Problem: at which pressure does the volume per atom of FeNi5 (P-3m1) reach 10.647 Å³, within 0.020 Å³? We answer this with calculations using EAM in LAMMPS. The allowed settings are 0, 2, 4, 6 and 8 GPa, and no others.

A first calculation at 0 GPa yields 10.790 Å³. Physics helps here: pressure lowers the volume per atom. The current value is too high. So we move to 2 GPa. Its result is 10.684 Å³.

The direction is correct. The step was too small, so we try 4 GPa. This gives 10.584 Å³. Look at the neighbouring settings 2 GPa and 4 GPa. Their results bracket 10.647 Å³. Both miss the tolerance. The best available choice is 2 GPa, at 10.684 Å³. Interpolating linearly gives an estimate of about 2.7 GPa.